### Searching over strain along [0001] under uniaxial stress for a target volume per atom in GaInAs2 (R3m)

The aim here is to find the strain along [0001] under uniaxial stress that gives GaInAs2 (R3m) a volume per atom of 26.52 Å³, within 0.01 Å³. I ran the calculations with vdW-DF-cx in SIESTA 5.4.2. The available settings are 0, +0.5, +1 and +1.5 %. No runs are possible between or beyond these values.

At 0 %, the first run gave 26.37 Å³.

At this point the result was too low. It is known that stretching a crystal usually gives it more volume, and that told me which side to search on. The next setting was +1 %, with a result of 26.52 Å³. Since this lies within the tolerance, no further runs were needed. The search took two runs in total.